**Adjusting the biaxial strain in the (110) plane until BaO2 (I4/mmm) has the wanted mean nearest-neighbour distance**

The task is to find the biaxial strain in the (110) plane at which BaO2 (I4/mmm) has a mean nearest-neighbour distance of 1.882 Å, within 0.003 Å. I use vdW-DF-cx calculations in SIESTA 5.4.2 for it. Keep in mind that the setup allows -2, -1, 0, +1 and +2 % and nothing else.

I start at 0 % and get 1.897 Å. At this point the result is too high, and stretching a crystal usually moves its atoms apart. That points to -1 %, and the run there gives 1.884 Å. That is within the tolerance, and the search stops here.